Screening of point defects in crystals that contain tin by substitution energy

Which of 12 point defects in crystals that contain tin has a substitution energy of -1.107 eV, within 0.200 eV? The substitution energy is calculated for one candidate at a time, with SevenNet-l3i5+D3(BJ) in SevenNet.

For each candidate, the change in volume per atom had already been calculated. These values are collected in the table below.

| candidate | crystal structure | defect | change in volume (%) |
|---|---|---|---|
| Si3Ge2SnN8 | C2 | Ga-doped, cell of 28 atoms | 2.277 |
| Sn4Se3S5 | Pm | Cl-doped, cell of 24 atoms | 0.219 |
| Ge5SnN8 | R-3m | O-doped, cell of 28 atoms | 2.091 |
| GeSnO4 | P-42_1m | Bi-doped, cell of 24 atoms | 3.177 |
| MgScGaSnN4 | Pm | S-doped, cell of 32 atoms | 3.371 |
| ZrSnS4 | P-3m1 | As-doped, cell of 36 atoms | 0.226 |
| ZrSnO4 | P-3m1 | Cl-doped, cell of 24 atoms | 8.824 |
| Zn4GeSnO8 | F-43m | Bi-doped, cell of 28 atoms | 6.826 |
| NbCoSn | I-4m2 | Pt-doped, −1.5% biaxial strain in the (001) plane, cell of 24 atoms | 1.486 |
| MoSnS4 | P-6m2 | Sb-doped, cell of 24 atoms | 0.766 |
| Cu2ZnSnS4 | I-42m | Hg-doped, cell of 32 atoms | 2.958 |
| SiSn3O8 | Cmmm | Cl-doped, cell of 24 atoms | 8.519 |

The choice was guided by earlier results for point defects in crystals that contain tin, in which the substitution energy is mostly higher where the change in volume per atom is larger.

The calculation for the first candidate, Cl-doped ZrSnO4, yields 1.654 eV.

The last value lies above the target. Moving to a smaller change in volume per atom, S-doped MgScGaSnN4 (3.371 %) is calculated, and -1.010 eV is obtained.

The target of -1.107 eV is matched within the tolerance by this crystal, and the search was closed after two runs.